The task is to find the pressure that brings the lattice parameter c of TiCu (P4/nmm) to 5.675 Å, within 0.008 Å. Calculations with PBEsol in GPAW 26.7.0 answer it. We restrict the search to 0, 5, 10, 15 and 20 GPa, since the setup allows runs at these settings only.

The first result is 5.843 Å, at 0 GPa.
The current value is too high, and pressure usually shortens the lattice parameters. The next run therefore uses 5 GPa and returns 5.786 Å.
The last two runs define a straight line that meets the target at roughly 14.7 GPa. We take 15 GPa, the nearest available setting, and obtain 5.693 Å.
The direction is right and the step too small. We go on to 20 GPa and get 5.653 Å.
Neither 15 GPa nor 20 GPa reaches the tolerance, although 5.675 Å lies between their results. The search therefore stops with 15 GPa as the nearest setting, giving 5.693 Å, and estimates by a straight line that the target falls at about 17.2 GPa.

The table below lists all runs described above, in the order in which we made them.

| pressure (GPa) | c (Å) |
|---|---|
| 0 | 5.843 |
| 5 | 5.786 |
| 15 | 5.693 |
| 20 | 5.653 |